**Searching crystals of space group Pmm2 for a target band gap**

Our task is to find, among 10 crystals of space group Pmm2, a crystal with a band gap of 2.007 eV, within 0.080 eV. Each candidate gets its own r2SCAN calculation in the unnamed code. Here is the mean nearest-neighbour distance for each candidate, taken from earlier calculations.

```
candidate    mean nearest-neighbour distance (Å)
HfTi2Nb3N6                                  2.16
ZrTiV2Si4                                   2.52
Ni3Cu3Sn2                                   2.57
InCuSeS                                     2.39
BaSrHf2O6                                   2.24
BC2N                                        1.55
CuPd3Sn2Bi2                                 2.70
Si2GeSn                                     2.45
AlGa3As3P                                   2.43
Ta2NbPO10                                   1.80
```

Here the mean nearest-neighbour distance helps us. For crystals of space group Pmm2, earlier results show that a larger mean nearest-neighbour distance mostly means a smaller band gap, so we pick candidates accordingly.

Our first calculation, for Si2GeSn, gives a band gap of 0.268 eV.

The result is below the target, so we go for a smaller mean nearest-neighbour distance. With HfTi2Nb3N6, at 2.16 Å, we get 0.000 eV.

The rule of thumb fails for HfTi2Nb3N6, whose result moves away from the target. We note that mean nearest-neighbour distance isn't all that counts and keep going. Since we're below the target, we try BC2N, with its smaller mean nearest-neighbour distance of 1.55 Å. It gives 2.002 eV.

Here we find it: this is the crystal we are after.